**Which thickness of a film with (11-20) faces gives the band gap we want for NaBiS2 (R-3m)**

Goal: find the thickness of a film with (11-20) faces that brings the band gap of NaBiS2 (R-3m) to 2.3 eV, give or take 0.1 eV. Method: PBE+D3(BJ), code: SIESTA. The atomic positions and cell shapes used here were obtained earlier with r2SCAN. Runs are possible only at 4.1, 8.1, 12.2 and 16.3 Å.

The first run, at 12.2 Å, gives 1.7 eV.

Below target. To learn which way the value moves, we run at 4.1 Å as well and obtain 2.3 eV.

That is close enough to 2.3 eV to count, so the search ends after two runs.